## Finding the pressure that gives NaLi2F3 (Immm) the wanted lattice parameter b

At which pressure does the lattice parameter b of NaLi2F3 (Immm) reach 4.367 Å, within 0.007 Å? I answer this question with SevenNet-l3i5 calculations in SevenNet. I can only run the calculation at the following settings: 0, 1.5, 3, 4.5 and 6 GPa.

A run at 0 GPa comes first, and it yields 4.412 Å.

My result is too high at this point. Since pressure usually shortens the lattice parameters, the next setting should be 1.5 GPa. It gives 4.369 Å.

That is close enough to the target of 4.367 Å, and I stop after two runs.